### Finding a wanted transverse speed of sound among crystals of space group Pmm2 that contain sulfur

My question here is which of 11 crystals of space group Pmm2 that contain sulfur reaches a transverse speed of sound of 1.61 km/s, with a tolerance of 0.04 km/s. I answered it by calculating candidates one after another with MACE-MPA-0 in MACE. The table below gives the volume per atom for each candidate, as obtained in earlier calculations.

| candidate | volume per atom (Å³) |
|---|---|
| Hg4Te2SeS | 33.0 |
| Zn4Te2SeS | 25.8 |
| Zn6Te2SeS3 | 23.8 |
| PdPtS2 | 19.2 |
| Hf2SN | 14.8 |
| MnCd3S4 | 25.2 |
| Cd4Te2SeS | 32.2 |
| CdHg3Te3S | 34.4 |
| ZnCd3Te2SeS | 30.5 |
| Zn4TeSeS2 | 23.3 |
| Mg6Te2SeS3 | 27.5 |

For crystals of space group Pmm2 that contain sulfur, previous results indicate that the transverse speed of sound is mostly lower when the volume per atom is larger. This tells me which candidate to take next. I began with CdHg3Te3S, for which the transverse speed of sound comes out as 1.41 km/s. As the value is too low, I went on to Cd4Te2SeS, whose volume per atom of 32.2 Å³ is smaller. The calculation gives 1.60 km/s. The search is over: this is the crystal that meets the target of 1.61 km/s.